Progress on a search of crystals of space group P3m1 that contain selenium by elastic constant C11

We are looking for a crystal among 12 crystals of space group P3m1 that contain selenium whose elastic constant C11 is 53.23 GPa, to within 2.00 GPa. Each candidate is calculated with SevenNet-l3i5 in SevenNet, one after the other.

Previous calculations supply the mean nearest-neighbour distance of each candidate. They are summarised in the following table.

```
candidate,mean nearest-neighbour distance (Å)
Mg2Mn2Te3Se,2.859
MgZn2SeS2,2.389
Mg2Hg2SeS3,2.545
Hg4TeSe3,2.736
Cd5HgSe3S3,2.606
HgPbSe2,2.789
Hg2SeS,2.643
Zn4TeSe3,2.510
MgCd2SeS2,2.558
Mn4SeS3,2.455
Ni3Cu3Se5S,2.331
Cd2SeS,2.604
```

Among crystals of space group P3m1 that contain selenium, a larger mean nearest-neighbour distance has mostly gone together with a lower elastic constant C11 in earlier results. That trend helps decide which candidate to try next.

Our first calculation was for Zn4TeSe3. Its elastic constant C11 is 75.10 GPa. Too high. We therefore moved to a larger mean nearest-neighbour distance and took Hg4TeSe3, with 2.736 Å. It yields 53.55 GPa. The result lies close enough to 53.23 GPa, which makes this crystal the one we wanted. The search ended after two runs.